The task was to identify which of 9 crystals that contain selenium has an effective hole mass of 0.54 mₑ within 0.04 mₑ. The effective hole mass was computed successively for individual candidates with PBE+D3(BJ) in the unnamed code.

As a starting point, the table below lists the band gap of each candidate as obtained in earlier calculations.

| candidate | band gap (eV) |
|---|---|
| Ga2TeSe (P6_3mc) | 0.4 |
| SiSeS (P3m1) | 0.6 |
| Sn5Se3S7 (P3m1) | 0.4 |
| WMo2Te3Se3 (Cm) | 0.6 |
| Nb2Se3SBr4 (Cm) | 0.8 |
| W4Te3Se5 (Pm) | 0.7 |
| W2Mo2SeS7 (Cm) | 0.8 |
| W2Mo2SeS7 (Pm) | 0.8 |
| Al5Ga3Te2Se3S3 (P3m1) | 0.6 |

Earlier results for crystals that contain selenium show that those with a larger band gap mostly have a larger effective hole mass. This trend was used to guide the choice among the candidates.

We began with Ga2TeSe, for which the effective hole mass is 0.16 mₑ.

As the result falls short of the target, we turned to a crystal with a larger band gap, namely SiSeS (0.6 eV), which yields 0.58 mₑ.

This crystal thus satisfies the target of 0.54 mₑ within the tolerance and is the one sought.